Among 9 crystals that contain palladium, we look for a density of 12.14 g/cm³ within 0.10 g/cm³, computing each candidate with SevenNet-0 in SevenNet. The candidates and their known mean atomic mass are:

| candidate | structure | mean atomic mass (u) |
|---|---|---|
| Co10NiPd5 | Pm | 73.76 |
| Pd3PtTe4 | P-3m1 | 128.09 |
| PdPtSbI | P3m1 | 137.54 |
| FePd | P4/mmm | 81.13 |
| LiAuPdO2 | Imm2 | 68.47 |
| PdS2 | Pa-3 | 56.85 |
| Pd7PtSi4 | Pmm2 | 87.70 |
| PdPt | R-3m | 150.75 |
| Zn2PdPt | Pmmm | 108.06 |

Among crystals that contain palladium, a higher mean atomic mass mostly goes with a higher density, according to earlier results. We use this to pick the next candidate. We begin with Pd3PtTe4 and find 9.50 g/cm³. To raise the result, we pick PdPt, whose mean atomic mass is higher at 150.75 u. The calculation gives 16.03 g/cm³. Drawing a straight line through the last two results, we expect the target at a mean atomic mass of about 137.25 u. The nearest candidate left is PdPtSbI (137.54 u), which yields 9.97 g/cm³. The search ends here without a match. The results so far and the search rule place the wanted mean atomic mass between 137.54 u and 150.75 u, but none of the untried candidates falls in that range. The closest value comes from PdPtSbI, at 9.97 g/cm³.